Finding the biaxial strain in the (111) plane at which InTe (rock salt) reaches a set density

Search over biaxial strain in the (111) plane for InTe (rock salt). Target density: 7.061 g/cm³ within 0.010 g/cm³. Each run is a PBEsol calculation in the unnamed plane-wave code. Calculations can be done for -3, -2, -1 and 0 % and for no other settings.

First setting 0 %. The value comes out as 6.893 g/cm³. Stretching a crystal usually lowers its density. The value so far is too low. So −1 % is tried next. It gives 6.955 g/cm³. Drawing a straight line through the two latest runs points to about −2.7 %. So the next run is at −3 %, which gives 7.091 g/cm³. −3 % and −1 % bracket the target. So −2 % is tried next. Result: 7.020 g/cm³. The search ends without a match. Settings −3 % and −2 % bracket the target of 7.061 g/cm³. Neither is close enough. −3 % comes closest, with 7.091 g/cm³. Interpolating between the two gives about −2.6 %.